The search concerns 11 crystals of space group P-4m2, of which one with a Debye temperature of 468 K (within 9 K) is wanted. Each Debye temperature is calculated separately with SevenNet-0 in SevenNet. The table below gives the mean atomic mass, which is known beforehand for each candidate.

\begin{tabular}{lr}
\hline
candidate & mean atomic mass (u) \\
\hline
B2AsP & 31.88 \\
Al2AsP & 39.96 \\
NbPt2Mo5 & 120.35 \\
V5CrSi2 & 45.36 \\
Ga2AsP & 61.34 \\
Si3Ge & 39.22 \\
In2AsP & 83.88 \\
TaCo3Ru3Mo & 94.61 \\
Mg2SeS & 39.91 \\
Mg2CuAgAs2 & 61.65 \\
NbSiC2 & 36.25 \\
\hline
\end{tabular}

For crystals of space group P-4m2, a higher mean atomic mass has mostly been found together with a lower Debye temperature. The next candidate is chosen on this basis.

1. Si3Ge is calculated first and yields 436 K.
2. This is too low, so a crystal with a lower mean atomic mass is taken next: B2AsP, with 31.88 u. It gives 541 K.
3. A straight line through the last two results places the target at a mean atomic mass of about 36.98 u. Of the remaining candidates, NbSiC2 comes nearest (36.25 u) and gives 464 K.

The target value of 468 K is reached with this crystal, after three runs in total.